For 11 crystals of space group Imm2, PET-OMat-S calculations in UPET 0.3.1 determine the Debye temperature one crystal at a time until one matches 285 K within 10 K. Each candidate already has a volume per atom from earlier calculations. The table collects these values.

```
candidate    volume per atom (Å³)
Cd3TeSeS                    30.60
CoCuRu                      12.13
NiPtW                       14.02
ZnCd2Hg2Te5                 35.13
GaIn2SbN2                   19.51
MnZn2Te3                    30.23
Ti3MoN2                     12.50
Ti3MoCN                     12.87
AlGa2P2N                    17.12
HfTiNbN3                    10.85
In7As2P3N2                  23.86
```

The search draws on a trend from earlier results: crystals of space group Imm2 with a larger volume per atom mostly have a lower Debye temperature. For HfTiNbN3, the first candidate, the calculation yields 551 K. To bring the value down, the next candidate is In7As2P3N2, with a larger volume per atom of 23.86 Å³. It gives 280 K. This crystal reaches the target of 285 K within the tolerance, and the search stops.